**Which biaxial strain in its plane gives V2O5 (single layer) the film height we want?**

At which biaxial strain in its plane does the film height of V2O5 (single layer) reach 6.964 Å, within 0.008 Å? We answer this with PET-OMAD-S calculations in UPET. In this exercise, calculations are limited to -0.75, 0, +0.75 and +1.5 %.

Starting at 0 %, we obtain 7.021 Å. Too high so far. Since one run says nothing about the direction, we add a run at +0.75 %. It gives 6.966 Å. This is within the tolerance, so the search ends here.